Using RPBE in VASP 6.6.1, the volume per atom is calculated for candidates from a set of 11 crystals with the zinc-blende structure, one after another, until one reaches 24.7 Å³ within 0.7 Å³. The following table gives the known mean atomic mass of every candidate.

<table>
<tr><th>candidate</th><th>mean atomic mass (u)</th></tr>
<tr><td>GaF</td><td>44.36</td></tr>
<tr><td>MnO</td><td>35.47</td></tr>
<tr><td>BN</td><td>12.41</td></tr>
<tr><td>CdSe</td><td>95.69</td></tr>
<tr><td>SnTe</td><td>123.16</td></tr>
<tr><td>CuI</td><td>95.22</td></tr>
<tr><td>GaGe</td><td>71.18</td></tr>
<tr><td>HfN</td><td>96.25</td></tr>
<tr><td>CdS</td><td>72.23</td></tr>
<tr><td>BeTe</td><td>68.31</td></tr>
<tr><td>ZnS</td><td>48.72</td></tr>
</table>

Among crystals with the zinc-blende structure, a higher mean atomic mass has mostly gone with a larger volume per atom in earlier results, and the search makes use of this.

The search begins with MnO, and the calculation gives 14.3 Å³.

The result lies below the target, so the search turns to BeTe, whose mean atomic mass of 68.31 u is higher. Its calculated value is 23.4 Å³.

A straight line through the last two results places the target at a mean atomic mass of about 73.00 u. Of the remaining candidates, CdS comes nearest, with 72.23 u, and it gives 27.2 Å³.

The value exceeds the target. The next choice is GaGe, which has a lower mean atomic mass of 71.18 u, and the calculation gives 25.3 Å³.

Since this result is within the tolerance of the target value, the search among the candidates is complete.